The question addressed here is what pressure gives Sb2PCl (P3m1) a density of 5.8 g/cm³, to within 0.1 g/cm³. Each step is a calculation with PBEsol, carried out in VASP. The available settings are limited to 0, 1.5, 3 and 6 GPa.

Starting at 0 GPa, the value obtained is 5.2 g/cm³. It is known that pressure raises the density. As the value at this point was too low, 3 GPa was chosen next and returned 5.5 g/cm³. A straight line through the last two runs reaches the target at about 6.0 GPa. The nearest available setting is 6 GPa, which gives 5.8 g/cm³. This is within the tolerance of the target, so the search ends here.